Suppose we need MgCdHgSe3 (P3m1) with a mean nearest-neighbour distance of 2.623 Å, within 0.002 Å. Which biaxial strain in the (11-20) plane achieves this? Calculations with PBEsol in GPAW will tell. Calculations are available only at the following settings: -1.6, -0.8, 0, +0.8 and +1.6 %.

The first run, at -1.6 %, gives 2.591 Å. Recall that stretching a crystal usually moves its atoms apart. The value so far being too low, the next run takes -0.8 %, and the result is 2.599 Å. A straight line through the last two runs reaches the target at about +1.60 %. The nearest available setting is +1.6 %, which gives 2.623 Å. This is within the tolerance, so the search ends.